The task is to find which of 13 zinc vacancies has a defect formation energy of 1.865 eV, within 0.100 eV. The defect formation energy is calculated for one candidate at a time, with PET-OMat-S in UPET. The table below shows the outward shift of the neighbours for each candidate. These values come from earlier calculations.

| candidate | crystal structure | defect | mean outward shift of neighbours (Å) |
|---|---|---|---|
| ZnAl2Se4 | I-4 | Zn vacancy, cell of 34 atoms | −0.1 |
| Zn6TeSe3S2 | Pm | Zn vacancy (site 1 of 6), cell of 23 atoms | −0.1 |
| MgZn5O6 | Cm | Zn vacancy (site 4 of 5), cell of 23 atoms | 0.2 |
| Mg3Zn2O5 | I4/mmm | Zn vacancy, cell of 49 atoms | 0.1 |
| MgZnO2 | P3m1 | Zn vacancy (site 1 of 3), cell of 35 atoms | 0.3 |
| Zn5TeSeS3 | Imm2 | Zn vacancy (site 2 of 5), cell of 29 atoms | −0.3 |
| Ti2Zn | I4/mmm | Zn vacancy, cell of 26 atoms | 0.0 |
| MgZn2Te3 | P-4m2 | Zn vacancy (site 2 of 2), cell of 23 atoms | −0.1 |
| ZnHgSe2 | R3m | Zn vacancy, cell of 27 atoms | −0.1 |
| ZnCd3Se3S | R3m | Zn vacancy, cell of 31 atoms | −0.1 |
| Zn6SeS5 | P3m1 | Zn vacancy (site 2 of 6), cell of 35 atoms | −0.1 |
| Mg3ZnO4 | Cmmm | Zn vacancy, cell of 31 atoms | 0.1 |
| ScZnAlO4 | R3m | Zn vacancy, cell of 27 atoms | 0.2 |

Earlier results for zinc vacancies show a trend. Those with a larger outward shift of the neighbours mostly have a higher defect formation energy. This guides the choice. The rule applies only to zinc vacancies.

First candidate: the Zn vacancy in MgZn5O6. The calculation gives 5.466 eV.

That is too high. The next candidate has a smaller outward shift of the neighbours. It is the Zn vacancy in Zn5TeSeS3, with an outward shift of the neighbours of −0.3 Å. It gives 1.898 eV.

That is the crystal looked for. No further candidates are needed.